### Finding the pressure at which Zr2HfTiO8 (P-4m2) reaches a target volume per atom

To find the pressure at which the volume per atom of Zr2HfTiO8 (P-4m2) is 10.271 Å³, within 0.040 Å³, I ran a series of calculations with PBE in VASP. I should add that I can only run the calculations at 0, 4, 8 and 16 GPa and at nothing in between.

To begin with I tried 0 GPa, which gave 11.130 Å³. The value so far was too high, and since pressure lowers the volume per atom, the next setting had to lie on the side that corrects this. I chose 4 GPa, which gave 10.868 Å³. The last two runs, joined by a straight line, point to about 13.1 GPa. I ran the nearest setting available, 16 GPa, which came out at 10.274 Å³. Since this lies within the tolerance, the search was complete after three runs.